Screening crystals of space group Fm-3m for a target band gap

Task: find which of 14 crystals of space group Fm-3m has a band gap of 1.441 eV, within 0.100 eV. Band gap calculated one candidate at a time with r2SCAN in the unnamed code. From earlier calculations, formation energy is already available for each candidate:

| candidate | formation energy (eV/atom) |
|---|---|
| Cs2GePbBr6 | -1.4631 |
| La2AlFeO6 | -3.1521 |
| Sr2TiMoO6 | -3.0347 |
| Ni6Cu2C | 0.0359 |
| Y6Al2C | -0.4193 |
| AcLa7 | 0.0057 |
| ZrNbPb2O6 | -2.4020 |
| GaCu7 | -0.0530 |
| Cs2GePbI6 | -1.1887 |
| Ba2YSbO6 | -2.9570 |
| KLaSn2O6 | -2.2844 |
| Ba2HfTiO6 | -3.5339 |
| K2TaSbO6 | -2.3427 |
| Cs2GePbCl6 | -1.6390 |

Guide for the search: in earlier results for crystals of space group Fm-3m, band gap mostly falls as formation energy rises, a higher formation energy going with a smaller band gap.

Run 1, KLaSn2O6: band gap 2.295 eV.

Above target. The next candidate, Cs2GePbCl6, has a higher formation energy of -1.6390 eV/atom and returns 1.714 eV.

A line through the last two points gives formation energy near -1.3357 eV/atom. Cs2GePbBr6, at -1.4631 eV/atom, is nearest. Result 1.363 eV.

Accepted as the crystal looked for. Total: three runs.